### Tuning the mean nearest-neighbour distance of Ge2Sn2Te3Se (Cm) by strain along [001] under uniaxial stress

For Ge2Sn2Te3Se (Cm), the strain along [001] under uniaxial stress is sought that gives a mean nearest-neighbour distance of 2.8732 Å, with a tolerance of 0.0008 Å. All runs use PBE in VASP. The available settings are limited to -1.5, -0.75, 0, +0.75 and +1.5 %, and each run uses one of these.

First setting: −1.5 %. Result: 2.8801 Å. The first run used an end setting of the range and its result was too high, so only settings on one side remain. The next is −0.75 %, which gives 2.8767 Å. Drawing a straight line through the two latest results puts the target near +0.02 %, so the next run is at 0 %. It gives 2.8727 Å. This meets the target of 2.8732 Å within the tolerance, and the search stops here.